I sought, among 11 crystals of four elements, a crystal with an effective hole mass of 0.605 mₑ within 0.090 mₑ. The effective hole mass was computed with r2SCAN+D3(BJ)-ATM in the unnamed code, one candidate at a time.

For each candidate I already have the band gap from previous calculations, which the following table lists.

```
candidate           band gap (eV)
YScTa2O8 (P2)                4.74
SrCaZr2O6 (Cmmm)             3.85
Zn4SiSnO8 (F-43m)            2.08
CaBiS2F (P4/nmm)             1.00
Ga2Cu2Se3S (C2)              0.79
Al2Ga4As3P3 (P1)             1.71
Zn2SiSnO6 (R3)               2.91
TaCuAg2Te4 (P-42m)           1.32
Ti3Br4Cl2F6 (C2/m)           0.96
Al2GaIn2N5 (R3m)             1.10
AlGaAu2O4 (R-3m)             0.55
```

In earlier results for crystals of four elements, the band gap and the effective hole mass have mostly risen together, a larger band gap going with a larger effective hole mass. I follow this trend in picking the next candidate.

For YScTa2O8, the first candidate, I obtain 2.458 mₑ. Since the value exceeds the target, the next candidate should have a smaller band gap. I chose Zn4SiSnO8 (2.08 eV) and obtained 2.376 mₑ. As the value is too high, I went on to AlGaAu2O4, whose band gap of 0.55 eV is smaller. The calculation gives 0.400 mₑ. A straight line through the last two results puts the target at a band gap of about 0.71 eV. Of the remaining candidates, Ga2Cu2Se3S comes nearest, at 0.79 eV, and it gives 0.288 mₑ. The result for Ga2Cu2Se3S does not follow the rule of thumb and lies further from the target. The band gap is therefore not the only factor, and I continue. As the value is too low, I went on to TaCuAg2Te4, whose band gap of 1.32 eV is larger. The calculation gives 0.569 mₑ. I stop here, since this crystal meets the target of 0.605 mₑ.